Goal: find the biaxial strain in the (001) plane at which In5AsP4 (I-4m2) has a mean nearest-neighbour distance of 2.5836 Å, within 0.0010 Å. We use PBE calculations in VASP 6.6.1. The data set covers -1.5, -0.75, 0, +0.75 and +1.5 % and no other settings.

Run 1 is at 0 %. The result is 2.5937 Å.
So far the result is too high. We know that stretching a crystal usually moves its atoms apart. This points to −0.75 %, which gives 2.5875 Å.
Drawing a straight line through the last two results puts the target near −1.22 %. The closest setting we can use is −1.5 %. The result is 2.5814 Å.
The search ends without a match. The target, 2.5836 Å, falls between the results for −1.5 % and −0.75 %. These are neighbouring settings, but neither is close enough. −1.5 % comes closest, at 2.5814 Å. Linear interpolation puts the target near −1.23 %.